This section describes a search among 12 crystals that contain zinc for one whose formation energy equals −0.748 eV/atom, within 0.080 eV/atom. Each candidate is calculated individually with SevenNet-0 in SevenNet 0.13.0.

Values of the volume per atom from earlier calculations are available for each candidate and are shown in the table below.

```json
[
  {"candidate": "NaZnHCl2", "structure": "Pmmm", "volume per atom (Å³)": 17.751},
  {"candidate": "Ca2ZnO3", "structure": "P-6m2", "volume per atom (Å³)": 15.142},
  {"candidate": "MgZnCd2O4", "structure": "P3m1", "volume per atom (Å³)": 14.595},
  {"candidate": "TiZnO3", "structure": "R3c", "volume per atom (Å³)": 10.649},
  {"candidate": "Zn3CdO4", "structure": "P3m1", "volume per atom (Å³)": 13.475},
  {"candidate": "MgZnTe2", "structure": "P3m1", "volume per atom (Å³)": 31.991},
  {"candidate": "Zn5Se2S3", "structure": "Cm", "volume per atom (Å³)": 21.533},
  {"candidate": "HgZnTe2", "structure": "I-42d", "volume per atom (Å³)": 32.931},
  {"candidate": "Zn4GaInO7", "structure": "P6_3/mmc", "volume per atom (Å³)": 12.317},
  {"candidate": "Mn2ZnAu", "structure": "P4/mmm", "volume per atom (Å³)": 15.794},
  {"candidate": "Mg4Zn4Se3S5", "structure": "R3m", "volume per atom (Å³)": 22.967},
  {"candidate": "ZnCuSe2", "structure": "R3m", "volume per atom (Å³)": 22.370}
]
```

Among crystals that contain zinc, a larger volume per atom has mostly been found together with a higher formation energy in earlier results, and the search is directed accordingly.

1. The first candidate is TiZnO3, whose formation energy comes out as −2.399 eV/atom.
2. The value lies below the target. The search therefore moves to Mg4Zn4Se3S5, whose volume per atom of 22.967 Å³ is larger, and obtains −1.037 eV/atom.
3. As the result is too low, a candidate with a larger volume per atom is taken next. For MgZnTe2 (31.991 Å³), the calculation gives −0.692 eV/atom.

This crystal meets the criterion, and no further candidates need to be examined.